Among 8 films that contain oxygen, one with an electron affinity of 3.31 eV, within 0.08 eV, was sought. Candidates were calculated one after another with HSE06@PBE in GPAW. The calculations used structures relaxed beforehand with PBEsol.

Values of band gap for all candidates were available from earlier calculations and are tabulated below.

\begin{tabular}{lrrr}
\hline
candidate & crystal structure & film & band gap (eV) \\
\hline
SrWO4(001) & I4\_1/a & 11.8 Å & 6.254 \\
GaHO2(010) & Pnma & 7.4 Å & 4.300 \\
Li2NbBiO6(11-20) & R-3 & 7.8 Å & 2.552 \\
MgO2(11-20) & R-3m & 4.8 Å & 3.673 \\
BeO(110) & P4\_2/mnm & 14.7 Å & 7.158 \\
Li3AlGa2O6(010) & C2/m & 8.6 Å & 4.354 \\
Li2HIO(001) & Pnma & 13.0 Å & 4.818 \\
MgO(11-20) & P6\_3/mmc & 10.5 Å & 4.632 \\
\hline
\end{tabular}

The search drew on earlier results for films that contain oxygen, in which a larger band gap mostly coincided with a smaller electron affinity.

The search began with Li2NbBiO6(11-20), which gave 5.80 eV. Too high. A larger band gap was sought, and MgO(11-20), at 4.632 eV, gave 1.93 eV. The last two results, joined by a straight line, pointed to a band gap of about 3.890 eV. Among the remaining crystals, MgO2(11-20) was closest at 3.673 eV, giving 1.94 eV. The search, aimed at 3.31 eV, stopped with no candidate left to try in the indicated range. The data collected and the rule guiding the search put the band gap of the wanted crystal between 2.552 eV and 3.673 eV. The closest value obtained was 1.94 eV, for MgO2(11-20).